### Finding the biaxial strain in the (001) plane that gives SiGe2SnO8 (P-1) a chosen volume per atom

In this part I wanted to find out at which biaxial strain in the (001) plane the volume per atom of SiGe2SnO8 (P-1) reaches 9.67 Å³, within 0.01 Å³. To answer this I ran calculations with rigid-ion Morse in LAMMPS. Only -0.5, 0, +0.5 and +1 % could be used as settings in my runs.

For a starting point I chose 0 %. This gave 9.73 Å³. Because stretching a crystal usually gives it more volume, and my value was too high, I tried -0.5 % next and obtained 9.67 Å³. Because this result is within the tolerance of the target, I did not need any further runs.